### Finding the strain along [001] under uniaxial stress at which TiSiO4 (P2) reaches the wanted density

To see where the density of TiSiO4 (P2) comes to 2.449 g/cm³ within 0.007 g/cm³, I varied the strain along [001] under uniaxial stress and calculated each case with PBEsol in VASP. Runs are possible only at -3, -1.5, 0, +1.5 and +3 %.

I started at -3 % and got 2.496 g/cm³.
The value so far was too high. Since stretching a crystal usually lowers its density, I knew which side to go to, and the next run at 0 % gave 2.428 g/cm³.
A straight line through the last two runs reaches the target at about -0.9 %. The nearest setting I could use was -1.5 %, and it gave 2.461 g/cm³.
I could not find a setting within the tolerance. The target, 2.449 g/cm³, lies between what I got for -1.5 % and for 0 %, which are next to each other in the list. -1.5 % is closer, with 2.461 g/cm³, and linear interpolation suggests the target would be reached near -1.0 %.